The question is what strain along [001] under uniaxial stress brings the transverse strain of Si4Ge5Sn (I-4) to 0.60 %, give or take 0.06 %. It is settled by GFN1-xTB calculations in tblite. Calculations are limited to -1.6, -0.8, +0.8 and +1.6 %.

First run at -0.8 %: the result is 0.28 %. The value so far is too low. Since a crystal that is stretched in one direction usually shrinks across it, the next setting is -1.6 %, on the side this points to. It gives 0.57 %. The result is within the tolerance. The search is complete after two runs.